**The volume per atom of crystals of space group R3m: finding a match to a target**

Among 11 crystals of space group R3m, one with a volume per atom of 16.2 Å³, within 0.6 Å³, is sought. Candidates are calculated one at a time with PBEsol in Quantum ESPRESSO.

Known values of mean atomic mass for the candidates:

```
candidate,mean atomic mass (u)
CdO,64
Zn3Cd2Se2S3,68
Ga4InSb3As2,91
Na2Li2SeO,26
Al2CuAg2,67
AlBSb2,70
MgZnAl3GaO8,26
CoPdSO,53
NiAgAsCl,69
ZrGeC2,47
In5As2P3,82
```

Among crystals of space group R3m, a higher mean atomic mass mostly goes with a larger volume per atom, according to earlier results. The search uses this. The search starts with AlBSb2: 23.3 Å³. The value is too high, so ZrGeC2 is tried next for its lower mean atomic mass of 47 u. It gives 14.1 Å³. The last two results, joined by a straight line, suggest a mean atomic mass of about 52 u. Among the rest, CoPdSO (53 u) is nearest. It gives 12.5 Å³. Against the rule of thumb, CoPdSO moved the result away from the target. The mean atomic mass alone does not decide, and the search continues. As the result is too low, Zn3Cd2Se2S3 is taken next, its mean atomic mass of 68 u being higher. The calculation gives 22.6 Å³. A linear estimate from the last two results points to a mean atomic mass of about 58 u. The nearest remaining candidate is CdO, at 64 u, which gives 16.2 Å³. This crystal is the one looked for, found after five runs.